For LaCrGe3 (P6_3/mmc), the strain along [11-20] under uniaxial stress giving a density of 7.14 g/cm³ within 0.01 g/cm³ is searched for, using PET-OMat-S as implemented in UPET. The settings considered here are restricted to -3, -1.5, 0, +1.5 and +3 %.

The search is begun at 0 %, where 7.04 g/cm³ is found. It is known that stretching a crystal usually lowers its density. With the current value too low, the calculation was therefore repeated at -1.5 %, which yielded 7.09 g/cm³. A straight line through the last two runs reaches the target at about -3.0 %. The nearest available setting, -3 %, gives 7.14 g/cm³. The result is therefore sufficiently close to the target of 7.14 g/cm³, and no further runs were needed.